Worked exercise: finding the strain along [001] under uniaxial stress that gives ZrTiO4 (Pmmm) a chosen density

Problem: at which strain along [001] under uniaxial stress does the density of ZrTiO4 (Pmmm) reach 4.742 g/cm³, within 0.005 g/cm³? We answer this with calculations using PBE in VASP. Only the settings -1, 0, +1 and +2 % are available for the calculations.

Step 1: run at +1 %. The value is 4.671 g/cm³. Physics helps here: stretching a crystal usually lowers its density. The current value is too low. So we move to −1 %. Its result is 4.740 g/cm³. That is close enough to 4.742 g/cm³. No further run is needed.